## Dependence of the band gap of MoSe2 (P6_3/mmc) on biaxial strain in the (0001) plane

Calculations with PBE+D3(BJ) in VASP 6.6.1 serve to find the biaxial strain in the (0001) plane that brings the band gap of MoSe2 (P6_3/mmc) to 0.778 eV, to within 0.008 eV. Calculations are available only at -3, -1.5, 0, +1.5 and +3 %, so the answer must be chosen from these settings.

At 0 %, the starting point, the result is 0.730 eV. The value is below the target. As a single point gives no direction, the next run is at -3 %, which yields 0.819 eV. A linear estimate from the last two results puts the target at about -1.6 %, so the run is made at -1.5 %, the closest setting available, and gives 0.774 eV. This meets the target of 0.778 eV within the tolerance, and no further runs are needed.